The goal is an effective electron mass of 0.19 mₑ, within 0.02 mₑ, among 14 crystals of four elements. The candidates are calculated one by one with PBEsol in VASP 6.6.1. From previous calculations we already know the minimum direct gap of each candidate. These values are listed here.

```
candidate,structure,minimum direct gap (eV)
MgAg2SiSe4,I-4,1.07
YScAlN3,Cm,0.60
Ca2NiPtO6,P-3m1,1.14
BaSc2SnO6,R32,1.30
Sc2Al3In2N7,R3m,1.52
AlIn2SbP2,Imm2,0.30
MgCd2HgS4,Cm,1.03
K2MgH2F2,I4/mmm,4.66
Cd5PbSe3S3,Cm,1.18
ZnSiH2O4,Pm,3.52
Mg2CdSnO4,I4mm,1.87
RbNaSeO4,P-3m1,3.58
Cd6TeSe3S2,P31m,0.72
ZrSn2Pb3O9,P4mm,2.55
```

To pick candidates, we rely on what earlier results for crystals of four elements show: those with a larger minimum direct gap mostly also have a larger effective electron mass.

The search begins with Cd6TeSe3S2, at 0.07 mₑ.

Because the result is too low, we choose Cd5PbSe3S3 next, whose minimum direct gap of 1.18 eV is larger. Its value is 0.19 mₑ.

This is the crystal we were looking for, so the search ends here, after two runs.